### Search of crystals that contain aluminium for a specified value of density

From a set of 9 crystals that contain aluminium, a crystal with a density of 5.786 g/cm³ is sought, with a tolerance of 0.080 g/cm³. The density is computed for one candidate at a time using optB88-vdW in VASP 6.6.1.

The following table lists the candidates and their known mean atomic mass.

\begin{tabular}{lrr}
\hline
candidate & structure & mean atomic mass (u) \\
\hline
GaAlN2 & R-3m & 31.2 \\
AlIn2N3 & P6\_3mc & 49.8 \\
Al2InN3 & I-4m2 & 35.1 \\
Zr2AlSb3 & P-4m2 & 95.8 \\
AlGaCo2 & Heusler & 53.6 \\
TaAl3 & Cmmm & 65.5 \\
AlCo & CsCl type & 43.0 \\
AlNi & P4/mmm & 42.8 \\
TaAlRu2 & Heusler & 102.5 \\
\hline
\end{tabular}

The selection of candidates is guided by earlier results for crystals that contain aluminium, in which a higher mean atomic mass mostly goes with a higher density. Al2InN3 is taken as the first candidate. The calculated density is 4.787 g/cm³. The value lies below the target. The search therefore moves to AlIn2N3, whose mean atomic mass of 49.8 u is higher, and obtains 5.855 g/cm³. This crystal is therefore the one sought, and the search ends after two runs.